The question here is which volume per atom gives HgTe (zinc blende) a pressure of 0.8 GPa, within 0.2 GPa. We calculate the pressure with revPBE, using VASP 6.6.1. We can only run the calculations at 31.223, 33.215, 33.495, 33.88, 34.544, 34.697, 35.484, 36.588, 37.348, 38.035, 38.111 and 39.635 Å³.

We begin with a run at 38.111 Å³, which gives 0.0 GPa. The current value is too low, and a smaller volume means a higher pressure. The next setting is therefore 35.484 Å³. It returns 2.6 GPa. A linear estimate from the last two points puts the target at about 37.303 Å³. The closest setting available is 37.348 Å³, and it yields 0.7 GPa. At 37.348 Å³ we obtain 0.7 GPa, which matches the target of 0.8 GPa within the tolerance, after three runs in total.